The volume per atom of KLaZr2O6 (I-42m) is to be brought to 14.113 Å³ (tolerance 0.030 Å³) by varying the biaxial strain in the (100) plane. Each run uses PBEsol in VASP. Available settings for the runs: 0, +1.5, +3 and +4.5 %. No other values can be run.

Starting at 0 %, the result is 13.682 Å³. So far the value is too low. The next run uses +3 %, chosen because stretching a crystal usually gives it more volume. It gives 14.123 Å³. The target was 14.113 Å³, and this result is within tolerance. Done.